Goal: among 13 crystals of space group P3m1, one with a Debye temperature of 805.8 K, within 20.0 K. The Debye temperature is calculated per candidate with PET-MAD-S 1.6 in UPET. The following table gives the volume per atom of the candidates, taken from earlier calculations.

```
candidate   volume per atom (Å³)
BaCd2TeC                    26.0
In2CS                       20.9
GaBBi2                      26.2
Ga5GePb2                    24.9
Zr2VCN2                     11.2
WMoSiB                      13.0
HgSnPN                      21.1
ZrTa5CN5                    10.9
In6AsP5                     26.1
InAuSb2                     31.8
Al2AsP                      21.7
GaBN2                        8.6
Na2InBr2Cl                  28.0
```

Within crystals of space group P3m1, earlier results show that the Debye temperature is mostly lower when the volume per atom is larger. Candidates are chosen with this in mind.

1. First we calculate Zr2VCN2: the Debye temperature is 691.8 K.
2. We need a higher value and therefore a smaller volume per atom. The next candidate, GaBN2 (8.6 Å³), yields 808.6 K.

The result matches the target of 805.8 K, so this is the crystal sought. The search ends after two runs.